Here the aim is to adjust the share of Si replaced by Ge until the density of Pd3PtSi4 (Cmc2_1) comes within 0.08 g/cm³ of 9.34 g/cm³. Each run is a calculation with r2SCAN in VASP. The available settings are limited to 0, 25, 50, 87.5 and 100 %, and the answer must be sought among these.

We begin at 87.5 % and obtain 10.12 g/cm³. Because the value is too high and one run gives no sense of direction, we make a second run, at 50 %. This gives 9.56 g/cm³. A linear estimate from the last two runs places the target near 35 %. The closest setting we can use is 25 %, and there the result is 9.16 g/cm³. No available setting gives a result within the tolerance. The neighbouring settings 25 % and 50 % give results on either side of the target of 9.34 g/cm³, yet both miss it. Of these, 25 % comes closest, with 9.16 g/cm³. Interpolating linearly between them, we would expect the target at about 36 %.

The table below lists all the runs described above, in the order in which they were carried out.

| share replaced (%) | density (g/cm³) |
|---|---|
| 87.5 | 10.12 |
| 50 | 9.56 |
| 25 | 9.16 |